Finding the thickness of a film with (110) faces that gives AgGaS2 (I-42d) the wanted electron affinity

Goal: find the thickness of a film with (110) faces that brings the electron affinity of AgGaS2 (I-42d) to 4.650 eV within 0.030 eV, using LDA calculations in GPAW. I did not relax the structures in this step. They had been relaxed with PBEsol beforehand. Only the following settings can be run: 4, 8, 12 and 16 Å.

Starting point: 8 Å, with a result of 4.505 eV. Too low. A single run gives no direction, so I added a run at 16 Å and got 4.739 eV. The results at 8 Å and 16 Å lie on either side of the target, so the next setting is 12 Å. It yields 4.649 eV. This value is acceptable, and I stopped the search.